Which biaxial strain in the (001) plane gives Ti2SiGe (Pmmm) the wanted volume per atom

Here is how I found the biaxial strain in the (001) plane at which Ti2SiGe (Pmmm) has a volume per atom of 14.517 Å³, to within 0.006 Å³. All runs were done with LDA in VASP. Runs are possible only at -1.5, -1, -0.5 and 0 %, so that is the set of settings to choose from.

At 0 %, the first calculation came out at 14.543 Å³.

The value so far was too high, and since stretching a crystal usually gives it more volume, the next setting had to lie on the side that corrects this. I chose -1 %, which gave 14.478 Å³.

From a linear estimate based on the last two runs, the target should lie near -0.40 %, so I went to the nearest available setting, -0.5 %, and got 14.515 Å³.

Since this lies within the tolerance, the search was complete after three runs.

Below is the full list of those runs, kept in the order in which they were made.

```
strain (%)	volume per atom (Å³)
0	14.543
-1	14.478
-0.5	14.515
```